Finding the thickness of a film with (010) faces that gives CaF2 (Pmc2_1) a chosen ionisation energy

Goal: an ionisation energy of 8.313 eV for CaF2 (Pmc2_1), within 0.010 eV, by choosing the thickness of a film with (010) faces. Method: r2SCAN, run in VASP 6.6.1. Only the settings 4.2, 8.3, 12.5 and 16.7 Å are open to us.

First run: at 12.5 Å, the result is 8.286 eV. We are below the target. To learn the direction, a second run is needed. At 4.2 Å it gives 8.999 eV. The target lies between the results at 4.2 Å and 12.5 Å. So the next run is at 8.3 Å, between the two. It gives 8.315 eV. The result is close enough to 8.313 eV. The search is complete after three runs.